## Solution: choosing the share of Ba replaced by Sr that gives BaZrO3 (cubic perovskite) its wanted band gap

Sought is the share of Ba replaced by Sr that brings the band gap of BaZrO3 (cubic perovskite) to 5.10 eV, to within 0.01 eV, as calculated with HSE06@PBE in GPAW 26.7.0. The crystal structures were relaxed beforehand with another method, PBE. Runs can be done only at 0, 33.3, 66.7 and 100 %.

Run one is made at 33.3 % and gives 5.03 eV. Since the value is too low and a single run gives no direction, a second run follows at 0 %, with 4.98 eV. Drawing a straight line through the last two results puts the target at about 80 %, so 66.7 % is run next and gives 5.09 eV. Since this lies within the tolerance of the target value, no further runs are needed.